**Finding the strain along [0001] under uniaxial stress at which Si6SnC7 (R3m) reaches a given volume per atom**

In this exercise we look for the strain along [0001] under uniaxial stress at which Si6SnC7 (R3m) has a volume per atom of 11.244 Å³, within 0.020 Å³. The calculations are done with PET-MAD-S 1.6+D3(BJ) in UPET. The setting cannot be varied freely here, because results can be obtained at -2.4, -1.2, 0, +1.2 and +2.4 % and at no other values.

A first calculation at 0 % yields 11.046 Å³. At this stage the value is too low. It is known that stretching a crystal usually gives it more volume, and so the setting +2.4 % should bring the value closer to the target. The run gives 11.251 Å³.

That is close enough to 11.244 Å³ to meet the tolerance, and the search is therefore finished. An interpolation between the runs places the exact value of 11.244 Å³ at about +2.32 %.